The question is which of 8 films that contain cobalt reaches a net spin moment per atom of 0.5 μB, within 0.1 μB. Candidates are calculated one after another using r2SCAN in the unnamed plane-wave code. The crystal structures had been relaxed with PBEsol before these calculations.

The candidates, with density of states near the Fermi level as known from earlier calculations:

| candidate | crystal structure | film | DOS within 0.2 eV of the Fermi level (states/eV per atom) |
|---|---|---|---|
| TiAlCo(001) | – | 8 Å, Ti at the surface | 0.746 |
| AlCo(001) | C2/m | 11.6 Å | 0.522 |
| CoS2(001) | Pa-3 | 8.1 Å | 0.265 |
| Fe3Co5Ni5Ru2(010) | – | 9 Å, Ru at the surface | 1.060 |
| Al6CoNiRu4(010) | Cmmm | 18.5 Å | 0.475 |
| Co3Ru3Si3Ge2Pb(100) | – | 14 Å, Pb at the surface | 0.469 |
| FeCo4Ru(001) | – | 8 Å, Ru at the surface | 0.866 |
| AlCoCu(110) | I4mm | 6.0 Å | 0.499 |

For films that contain cobalt, earlier calculations found a larger net spin moment per atom mostly where the density of states near the Fermi level is higher. The next candidate is picked on that basis. The search begins with CoS2(001), whose net spin moment per atom is 0.3 μB. Since the value is too low, Co3Ru3Si3Ge2Pb(100) is tried next for its higher density of states near the Fermi level of 0.469 states/eV per atom. It gives 0.2 μB. Contrary to the rule of thumb, Co3Ru3Si3Ge2Pb(100) moved away from the target, so the density of states near the Fermi level is not all that matters. The search continues. Since the value is too low, AlCo(001) is tried next for its higher density of states near the Fermi level of 0.522 states/eV per atom. It gives 0.5 μB. That matches the target of 0.5 μB within the tolerance. Search done after three runs.